Search over biaxial strain in the (0001) plane for a chosen volume per atom of La2Cu2SnPb (P-6m2)

This search looks for the biaxial strain in the (0001) plane at which the volume per atom of La2Cu2SnPb (P-6m2) hits 25.44 Å³ to within 0.04 Å³, using r2SCAN as implemented in VASP. Only -1.6, -0.8, 0, +0.8 and +1.6 % are available as settings for a run.

Starting point: 0 %, which gives 25.51 Å³. Our last value was too high, and since stretching a crystal usually gives it more volume, we know where to look next. The run at −1.6 % gives 25.13 Å³. Since the results at −1.6 % and 0 % bracket the target, we pick −0.8 %, which lies between them, and get 25.32 Å³. The search ends without a match. The target of 25.44 Å³ lies between the results for −0.8 % and 0 %, which are neighbouring settings, but neither result is within the tolerance. The closer one is 0 %, with 25.51 Å³. A straight line between the two results reaches the target at about −0.29 %.

All runs from the steps above are gathered here in order of execution.

| strain (%) | volume per atom (Å³) |
|---|---|
| 0 | 25.51 |
| −1.6 | 25.13 |
| −0.8 | 25.32 |